The question is at which share of Se replaced by Sb the lattice parameter a of MgHgSe2 (P3m1) reaches 4.374 Å, within 0.003 Å. Calculations with SevenNet-0 in SevenNet answer it. Values can be obtained at 0, 5.56, 12.5 and 25 %, but not in between.

Starting at 12.5 %, the value is 4.403 Å. This is too high. One run does not show which way to go. So a second run is made at 5.56 %. It gives 4.375 Å. This lies close enough to the target of 4.374 Å. The search stops after two runs.